The task: among 8 crystals with the Heusler structure, find one with a density of states near the Fermi level of 0.28 states/eV per atom, within 0.02 states/eV per atom. Each candidate is calculated in turn with PBE in GPAW. Structure relaxation was done separately, with LDA.

The table lists the known mean atomic mass of each candidate:

```
candidate  mean atomic mass (u)
AlCo2Mo                   60.20
AlNi2Mo                   60.08
AuHgPd2                  152.60
Li2AgSn                   60.12
InAuPd2                  131.16
AlFe2Mo                   58.66
AlOs2Mo                  125.85
AuPd2Bi                  154.70
```

Among crystals with the Heusler structure, a higher mean atomic mass mostly goes with a lower density of states near the Fermi level. Earlier results show this. We use it to pick the next candidate.

Candidate one is AlNi2Mo. Its calculated density of states near the Fermi level is 0.80 states/eV per atom.

Too high. We move to a higher mean atomic mass and pick AuHgPd2 (152.60 u). The result is 0.29 states/eV per atom.

This is within the tolerance. It is the crystal we were looking for.